Candidates from 14 crystals of space group Cm that contain sulfur are calculated one by one with PBEsol in VASP until one has a formation energy of −0.86 eV/atom within 0.04 eV/atom.

The table gives the known mean atomic mass of each candidate.

\begin{tabular}{lr}
\hline
candidate & mean atomic mass (u) \\
\hline
TiNb2MoS8 & 49 \\
Cd6SeS5 & 76 \\
ZnIn2SeS3 & 67 \\
KPH2SO3 & 19 \\
Cd3HgS4 & 83 \\
Na2CdSnSe3S & 68 \\
GeSnSeS & 76 \\
ZnCd7S8 & 69 \\
Mg4Se3S & 46 \\
Cd10TeSe8S & 96 \\
Cd5SnSeS5 & 77 \\
Sn4Te2SeS5 & 81 \\
Ga4Te2Se3S & 80 \\
Cs4V2S5 & 72 \\
\hline
\end{tabular}

The choice uses the trend found earlier for crystals of space group Cm that contain sulfur: a higher mean atomic mass mostly comes with a higher formation energy. The search begins with Cd5SnSeS5, with a formation energy of −0.53 eV/atom. Since the result is too high, we turn to a lower mean atomic mass and take ZnIn2SeS3 (67 u). It gives −0.62 eV/atom. A linear estimate from the last two results places the target at a mean atomic mass of about 40 u. The closest remaining candidate is Mg4Se3S, at 46 u, which gives −1.27 eV/atom. Being too low, the result calls for a higher mean atomic mass. TiNb2MoS8, with 49 u, gives −0.86 eV/atom. The search therefore ends here, with this crystal as the one sought.